The task is to find which of 8 crystals that contain oxygen has a band gap of 0.5 eV, within 0.1 eV. We calculate the band gap for one candidate at a time with PBEsol+D3(BJ) in Quantum ESPRESSO. We did not relax the structures with the same method. They had already been relaxed with PBE. Each candidate comes with a known mean atomic mass, listed below.

```
candidate,structure,mean atomic mass (u)
Cu2O,Pn-3m,48
MgZnO2,P3m1,30
MgSiO3,Cm,20
Ba4Cu2S3O3,Cm,68
Zn2GeSnO6,R3,42
GeSnO4,Immm,43
SiO2,P3_121,20
Si3GeO8,Cmmm,24
```

Within crystals that contain oxygen, earlier results link the two properties. Crystals with a higher mean atomic mass mostly have a smaller band gap, and we pick the next candidate with this in mind.

For Si3GeO8, the first crystal we try, the result is 3.5 eV.

The value is above the target, so we go to a higher mean atomic mass. GeSnO4, with 43 u, gives 0.7 eV.

Since the result is too high, the next candidate should have a higher mean atomic mass. We take Cu2O (48 u) and get 0.5 eV.

That matches the target within the tolerance, and the search ends with this crystal.